We seek the thickness of a film with (11-20) faces at which ZnCdSeS (R3m) has an electron affinity of 3.77 eV, to within 0.01 eV, and determine it with HSE06@PBE calculations in GPAW. The geometry of each crystal comes from an earlier relaxation with PBEsol, which is a different method from the one used here. Only a discrete set of settings can be examined here, namely 6, 8, 10 and 12 Å.

At 6 Å, the starting point, the result is 3.64 eV. A value that is too low at the very edge of the range leaves only one side to search. Of the settings on that side, 10 Å comes next. It gives 3.82 eV. Since the target falls between the results at 6 Å and 10 Å, we choose 8 Å, which lies between them, and obtain 3.77 eV. The target of 3.77 eV is thus met within the tolerance, and the search ends.